Using CHGNet 0.3.0 in the chgnet package, we go through 11 crystals that contain gallium one by one, looking for a mean nearest-neighbour distance of 2.478 Å within 0.020 Å. For every candidate, the mean atomic mass is known in advance. Here they are:

| candidate | mean atomic mass (u) |
|---|---|
| GaInP2 (R3m) | 62 |
| ZnGa4CdO8 (F-43m) | 42 |
| GaIn3N4 (R3m) | 59 |
| Ga3InAs4 (P-43m) | 78 |
| ScGaO3 (R32) | 33 |
| VGa (Cmcm) | 60 |
| AlGa2Sb3 (Imm2) | 89 |
| GaP (zinc blende) | 50 |
| Ga4Sb3As (P-43m) | 90 |
| GaCuW2O8 (C2/c) | 52 |
| AlGaIn2P4 (Cm) | 56 |

For crystals that contain gallium, earlier calculations suggest that the mean atomic mass and the mean nearest-neighbour distance tend to rise together: a higher mean atomic mass mostly means a larger mean nearest-neighbour distance. That guides which candidate to try. To start, we calculate AlGa2Sb3 and get 2.680 Å. The result is too high, so the next mean atomic mass should be lower. GaInP2 has 62 u. It gives 2.428 Å. Too low a value calls for a higher mean atomic mass. The candidate Ga3InAs4, with 78 u, is calculated next and gives 2.529 Å. No candidate left to try has a mean atomic mass between 62 u and 78 u, which is where the results so far and the search rule place the wanted crystal. The search therefore ends without finding it. For reference, the closest value was 2.428 Å, for GaInP2.